To determine the pressure that gives Mn3AlC (Pm-3m) a lattice parameter a of 3.747 Å (within 0.003 Å), I performed calculations with PBE in VASP 6.6.1. The available data are limited to the settings 0, 2.5, 5 and 10 GPa.

At 0 GPa, the starting point, the result is 3.800 Å. The value so far is too high. Since pressure usually shortens the lattice parameters, I move to 2.5 GPa, which gives 3.786 Å. The straight line through the previous two results meets the target near 9.5 GPa. I chose 10 GPa as the closest setting and obtained 3.747 Å. That is close enough to 3.747 Å, and the search is complete.